Using PET-OMAD-S in UPET, I searched for the share of Ti replaced by Hf at which TiB2 (P6/mmm) has a longitudinal speed of sound of 8.6 km/s, to within 0.2 km/s. The available runs cover 0, 33.3, 66.7 and 100 % and nothing in between.

The run at 66.7 % comes out at 7.5 km/s. That is too low, and one run does not tell me which way to go, so I try 33.3 % next. It gives 8.7 km/s. That is within the tolerance, so I ended the search here after two runs.